### Finding a target band gap among crystals that contain magnesium

I look among 9 crystals that contain magnesium for one with a band gap of 2.99 eV, within 0.10 eV. Each candidate is calculated separately with SCAN+rVV10 in VASP.

For each candidate I already have the mean atomic mass, shown in the table below.

```
candidate   structure  mean atomic mass (u)
Mg2ZnTe3        P-3m1                    83
Ca2MgPN        P4/mmm                    30
MgPt2W         P4/mmm                   150
Ba4MgO5          I4/m                    65
MgCd2SeS2        Imm2                    65
MgNbPt2        P4/mmm                   127
MgCd3Se2S2        R3m                    73
MgSn2S3          Immm                    60
MgHfO3            R-3                    50
```

For crystals that contain magnesium, a higher mean atomic mass has mostly gone with a smaller band gap in earlier results, and this guides my choice. I start with MgHfO3. The calculation gives 5.63 eV. This is too high, so I take a crystal with a higher mean atomic mass next: Mg2ZnTe3, whose mean atomic mass is 83 u. It gives 0.00 eV. Since the value is too low, I move to MgSn2S3, whose mean atomic mass is lower at 60 u. The result is 0.18 eV. After three runs, I have not found the crystal I am looking for. The results so far and the rule that guided the search put its mean atomic mass between 50 u and 60 u, but none of the candidates I have not yet tried falls in that range. The closest result was for MgHfO3, at 5.63 eV.